### Finding the share of Ge replaced by Sn that gives GeSe (single layer) a target lattice parameter a

We look for the share of Ge replaced by Sn that brings the lattice parameter a of GeSe (single layer) to 4.238 Å, with a tolerance of 0.010 Å. Each run uses PBEsol in VASP 6.6.1. You can run the calculation only at 0, 25, 50, 75 and 100 %.

The first run, at 0 %, gives 3.946 Å. The first value is too low, and the setting behind it already lies at the edge of the range. The remaining candidates all lie on one side, and 50 % comes next. It yields 4.113 Å. Still short of the target, you push on to 75 %. The result is 4.183 Å. A straight line through the two latest points meets the target at roughly 95 %. At 100 %, the nearest setting, the result is 4.236 Å. The value is within the tolerance, and the search ends after four runs.